# Screening crystals of space group P2_1/c that contain phosphorus for a target band gap

Among 9 crystals of space group P2_1/c that contain phosphorus, one was sought whose band gap came to 0.6 eV, to within 0.1 eV. The candidates were calculated one by one with PBEsol, using Quantum ESPRESSO 7.5. The values of the mean atomic mass, known in advance for each candidate, are collected below.

| candidate | mean atomic mass (u) |
|---|---|
| BaPS3 | 52.90 |
| Zn3P2O8 | 29.70 |
| AgP2 | 56.61 |
| OsP4 | 62.83 |
| PbPTe3 | 124.19 |
| MgTi2P2O10 | 22.80 |
| TaPO | 75.97 |
| Ni2P2O7 | 26.48 |
| Ni3P2O8 | 28.16 |

The selection was guided by earlier results for crystals of space group P2_1/c that contain phosphorus, in which the band gap was mostly smaller where the mean atomic mass was higher.

The first crystal calculated was Ni2P2O7. Its band gap came out at 0.9 eV.

This was too high, so a crystal with a higher mean atomic mass was taken next: Zn3P2O8, whose mean atomic mass was 29.70 u. It gave 3.6 eV.

Against expectation, the result for Zn3P2O8 lay further from the target, showing that the mean atomic mass was not all that counted. Further candidates followed. As the value was above the target, TaPO was calculated next, having a higher mean atomic mass, 75.97 u. It gave 0.0 eV.

By a linear estimate through the last two results, the target lay at a mean atomic mass of about 68.26 u. Of those not yet calculated, OsP4, at 62.83 u, came closest. It gave 0.5 eV.

With this, the crystal in question had been found, and the search concluded.